The question is which of 10 crystals that contain iodine has a maximum zone-centre phonon frequency without LO shift of 177 cm⁻¹, within 10 cm⁻¹. The maximum zone-centre phonon frequency without LO shift is calculated for one candidate at a time with MACE-MPA-0 in MACE 0.3.16. Values of the bulk modulus are available for every candidate from prior calculations. They are given in the table.

```
candidate	structure	bulk modulus (GPa)
SrLi4Se2I2	P4/mmm	24
SrHgPI	Pmm2	22
CsRbI2	R-3m	10
CsCaI3	Cmcm	13
Cs3ICl2	P-6m2	12
Cs2GaAuI6	P4/mmm	17
CsSnI2Cl	P4/mmm	18
ZnAl2P2I2	C2	20
Th2BiIO2	P4mm	54
Cd2PI	R-3m	46
```

The selection relies on a trend found earlier for crystals that contain iodine: a higher bulk modulus mostly accompanies a higher maximum zone-centre phonon frequency without LO shift. For ZnAl2P2I2, the first candidate, the calculation gives 437 cm⁻¹. This is too high, so a crystal with a lower bulk modulus is taken next: CsRbI2, with a bulk modulus of 10 GPa. It gives 71 cm⁻¹. Joining the two most recent results by a straight line indicates a bulk modulus of about 13 GPa. Among those left, CsCaI3 (13 GPa) lies nearest and gives 182 cm⁻¹. This crystal is therefore the one sought, and the search ends.